Search over strain along [0001] under uniaxial stress for HfB2 (P6/mmm), target density 11.38 g/cm³ within 0.01 g/cm³, using r2SCAN in the unnamed code. Runs are possible only at -2.4, -1.6, -0.8 and 0 %.

Run 1, at 0 %, gives 11.21 g/cm³. Stretching a crystal usually lowers its density. With the value too low, this points to -0.8 %, which gives 11.27 g/cm³. The last two points, joined by a straight line, give about -2.27 %. Closest available is -2.4 %, giving 11.38 g/cm³. The target of 11.38 g/cm³ is met within tolerance, so the search stops here.

Each run made so far appears below, in the order it was made.

```
strain (%)  density (g/cm³)
0                     11.21
-0.8                  11.27
-2.4                  11.38
```